Finding the pressure that gives Cu2ZnSnSe4 (I-42m) a chosen lattice parameter c

For Cu2ZnSnSe4 (I-42m), I searched for the pressure that gives a lattice parameter c of 11.288 Å within 0.020 Å, using calculations with PBEsol in VASP 6.6.1. I could only run the calculations at 0, 2, 4, 6 and 8 GPa.

At 2 GPa, where I began, the value came out as 11.221 Å.
The value so far was too low. Since pressure usually shortens the lattice parameters, I moved to 0 GPa, which gave 11.324 Å.
Neither 0 GPa nor 2 GPa gives a result within the tolerance of the target, although the target of 11.288 Å lies between their results and the two settings are neighbours. The best I could get was 11.324 Å with 0 GPa. A straight line between the two results reaches the target at roughly 0.7 GPa.